This page records a search among 10 crystals of space group P-4m2 for a band gap of 2.09 eV, with a tolerance of 0.05 eV. Each candidate is calculated in turn with mBJ in VASP 6.6.1. Before these calculations, all structures had been relaxed using r2SCAN.

We already have the mean atomic mass for all the candidates. It is given in the table below.

```
candidate,mean atomic mass (u)
AlIn5N6,57.09
Al3AsP2,36.30
Al2SbAs,62.66
Ti2CoIrSb2,98.40
LuTaO4,69.99
Al3CuAs2Te2,68.69
LuNbO4,55.31
In2SbAs,106.58
Al3CuAs2S2,44.81
Al3CuAs2Se2,56.53
```

In earlier work on crystals of space group P-4m2, the band gap has generally been smaller where the mean atomic mass is higher, so we pick candidates with that in mind. A first calculation, for Al3CuAs2S2, yields a band gap of 1.77 eV. The value falls short of the target, which points to a lower mean atomic mass. The next candidate is Al3AsP2, with 36.30 u, giving 2.12 eV. That matches the target of 2.09 eV, and the search stops after two runs.